This section looks for the biaxial strain in the (001) plane at which the strain normal to the plane of LiZnP (half-Heusler) is 1.240 %, within 0.100 %. All runs use PBE in Quantum ESPRESSO. The accessible settings are limited to -2, -1, +1 and +2 %, and no intermediate values can be run.

The first run, at +2 %, gives -0.995 %. Physically, a crystal that is stretched in a plane usually gets thinner across it. The value so far being too low, the next run uses -1 % and produces 0.472 %. Using a straight line through the last two runs, the estimate is about -2.6 %. The nearest setting, -2 %, yields 1.203 %. The search is complete, since this value is within the tolerance.